The task: among 12 crystals that contain strontium, find a crystal with a shear modulus of 86.3 GPa, within 3.0 GPa. MACE with MACE-MPA-0+D3(BJ) calculates one candidate after another. Earlier calculations give the formation energy of each candidate, as the following table lists.

```
candidate	formation energy (eV/atom)
NaSrIn3P4 (P-43m)	-0.27
BaSrZr2O6 (Fm-3m)	-3.45
Sr2SiO4 (I4/mmm)	-3.10
SrSn2PbO6 (Pmm2)	-2.05
Sr2ZrSnO6 (Amm2)	-2.95
BaSrTi2O6 (Fm-3m)	-3.35
SrCa2S3 (P-3m1)	-2.32
Sr2ZrPbO6 (P4/mmm)	-2.65
BaSr2ZrTi2O9 (P-3m1)	-3.38
SrLi2TaNbO7 (P4/mmm)	-2.91
BaSr2Ti3O9 (P-3m1)	-3.36
Sr2Ca2As2O (I4/mmm)	-1.65
```

Among crystals that contain strontium, a higher formation energy mostly goes with a lower shear modulus, as earlier results show. The search uses this to choose its candidates.

A first calculation for BaSrZr2O6 yields 90.0 GPa. Too high, so we pick a crystal with a higher formation energy, namely BaSrTi2O6 at -3.35 eV/atom. It yields 113.7 GPa. Here the rule of thumb fails: BaSrTi2O6 moves away from the target, which shows that the formation energy is only part of the picture. A higher formation energy should bring the value down, so we try Sr2ZrPbO6 (-2.65 eV/atom) and find 72.1 GPa. A straight line through the last two results puts the target at a formation energy of about -2.89 eV/atom. Among the crystals left, SrLi2TaNbO7 comes nearest with -2.91 eV/atom, and it gives 73.0 GPa. The result lies below the target. We therefore turn to Sr2SiO4, whose formation energy of -3.10 eV/atom is lower, and obtain 86.8 GPa. That matches the target of 86.3 GPa, and the search stops after five runs.